Here's the question. We have 13 crystals that contain tantalum. Which one has a formation energy of -0.644 eV/atom, within 0.100 eV/atom? We calculate the formation energy with PBE in VASP 6.6.1, one candidate at a time.

First, the mean nearest-neighbour distance of each candidate. These come from earlier calculations.

```
candidate   structure  mean nearest-neighbour distance (Å)
HfTi2Ta3N6       Pmm2                               2.1748
TaCu             R-3m                               2.8011
KNaTaNbO6        Pmmm                               2.1647
Ta3Ge5           Pmmm                               2.6421
ScTaPb2S6       Fm-3m                               2.6309
ScTaO4         Cmc2_1                               1.9704
TaNbSiC        P4/mmm                               2.4075
Ta2NbP3        Pmc2_1                               2.4888
Ta3VO8           Cmmm                               2.0162
Ta2WN3            P-6                               2.0819
Zr3TaC4         P-6m2                               2.2185
Zr2TaAlW4      P4/mmm                               2.8208
TaAl2Ru3       P4/mmm                               2.6439
```

In crystals that contain tantalum, earlier results link the two. A larger mean nearest-neighbour distance mostly means a higher formation energy. We let that steer the choice. The first run is Ta2NbP3, and it gives -0.512 eV/atom. Too high. So next we want a smaller mean nearest-neighbour distance. That's TaNbSiC, at 2.4075 Å. It gives 0.056 eV/atom. The rule of thumb didn't hold for TaNbSiC. Its result is further from the target. The mean nearest-neighbour distance alone doesn't decide it. We carry on. Since the value exceeds the target, the next candidate should have a smaller mean nearest-neighbour distance. This is Zr3TaC4, at 2.2185 Å, which yields -0.618 eV/atom. This crystal fits. The search ends here.